**On the pressure needed for a given volume per atom in La2O3 (P-3m1)**

At which pressure does the volume per atom of La2O3 (P-3m1) reach 16.0 Å³, within 0.1 Å³? Calculations with vdW-DF-C09 in SIESTA answer this. Runs could be performed at 0, 3, 6 and 9 GPa and at no other settings.

To begin with, a run at 6 GPa gives 15.3 Å³.

Here the value was too low, and pressure lowers the volume per atom. The next setting chosen on that basis was 3 GPa, giving 15.6 Å³.

By a linear estimate from the last two runs, the target lies at about -1.0 GPa. At 0 GPa, the nearest setting available, the value is 16.0 Å³.

Since this is within the tolerance of the target value, the search was complete after three runs.